Goal: find the strain along [0001] under uniaxial stress at which the mean nearest-neighbour distance of In5Sb4P (R3m) is 2.728 Å, give or take 0.001 Å. The calculations are done with PET-OMAD-S in UPET. Runs can only be done at the following settings: -2.25, -1.5, -0.75 and 0 %.

The first result, at 0 %, is 2.734 Å. The value so far is too high. Since stretching a crystal usually moves its atoms apart, the next setting to try is -1.5 %, and it gives 2.728 Å. That lands within the tolerance, so we are done after two runs.